The goal is to find the biaxial strain in the (001) plane at which the volume per atom of Na5LiS6 (Amm2) comes to 22.25 Å³, give or take 0.03 Å³. The tool for this is PBE, run in SIESTA 5.4.2. Runs were possible at a fixed set of values, namely -2.25, -1.5, -0.75 and 0 %.

The search begins at −1.5 %, which gives 21.80 Å³. A known effect guides the next step: stretching a crystal usually gives it more volume. The value so far is too low. So the search moves to 0 %. That run gives 22.27 Å³. That counts as a match for 22.25 Å³. The search stops after two runs.